### A crystal with a chosen net spin moment per atom among films with (100) faces

The question was which of 9 films with (100) faces comes to a net spin moment per atom of 2.286 μB, within 0.090 μB. I calculated the net spin moment per atom one candidate at a time with RPBE in SIESTA. The crystal structures themselves had been relaxed beforehand with PBEsol. For each candidate, the density of states near the Fermi level is known from earlier calculations. Here they are:

| candidate | crystal structure | film | DOS within 0.2 eV of the Fermi level (states/eV per atom) |
|---|---|---|---|
| Sr2NbRuO6(100) | I4/m | 11.1 Å | 0.303 |
| TiNbO4(100) | I-4m2 | 5.9 Å | 0.357 |
| Ni4Pt(100) | C2/m | 10.8 Å | 1.604 |
| Mn2Fe2Co(100) | C2/m | 5.7 Å | 1.231 |
| NbVO4(100) | I-4m2 | 5.8 Å | 0.268 |
| VO2(100) | rutile | 9.1 Å | 0.376 |
| Mn2FeSn(100) | Ama2 | 4.2 Å | 0.932 |
| CoNiRu(100) | P2_1/m | 8.7 Å | 1.544 |
| Mn2Sb(100) | P4/nmm | 7.7 Å | 0.903 |

The choice was guided by earlier results for films with (100) faces, where those with a higher density of states near the Fermi level mostly also have a larger net spin moment per atom. To begin with I took Mn2Fe2Co(100), which gave 2.692 μB. This was too high, which called for a lower density of states near the Fermi level. I chose Mn2FeSn(100) at 0.932 states/eV per atom, and the result was 2.303 μB. That matches 2.286 μB, so this crystal is the one the search was after.